## Step by step: matching a target transverse speed of sound among crystals of four elements

Which of these 12 crystals of four elements has a transverse speed of sound of 4.02 km/s, to within 0.09 km/s? To find out, we calculate the transverse speed of sound for one candidate at a time, using PET-OMat-S in UPET. Earlier calculations give us the mean nearest-neighbour distance of every candidate. These values are collected in the following table.

| candidate | structure | mean nearest-neighbour distance (Å) |
|---|---|---|
| Ga3InSbAs3 | Pmm2 | 2.548 |
| Zr2Nb2CrC5 | R-3m | 2.239 |
| ZrHfPd2Sn2 | P-4m2 | 2.756 |
| TiMnAlPt | F-43m | 2.611 |
| LaYRh2As2 | Imm2 | 2.663 |
| Ta2W4C5N | Cm | 2.206 |
| TiCo6Si3Ge3 | P-6m2 | 2.380 |
| Ti4CrFe2Ni | R3m | 2.543 |
| FeNi4GeO8 | F-43m | 1.900 |
| MgAg2SiSe4 | I-42m | 2.443 |
| GaIn2SbP2 | Imm2 | 2.504 |
| LaZnCo2Ni2 | Ama2 | 2.533 |

Earlier calculations on crystals of four elements show a trend that guides our choice: crystals of this kind with a larger mean nearest-neighbour distance mostly have a lower transverse speed of sound. First we take ZrHfPd2Sn2, for which the transverse speed of sound is 2.44 km/s. Since the value is too low, a crystal with a smaller mean nearest-neighbour distance is chosen next. This is TiCo6Si3Ge3, with 2.380 Å, and it gives 3.96 km/s. This matches the target of 4.02 km/s, so this crystal is the one we were looking for. The search took two runs.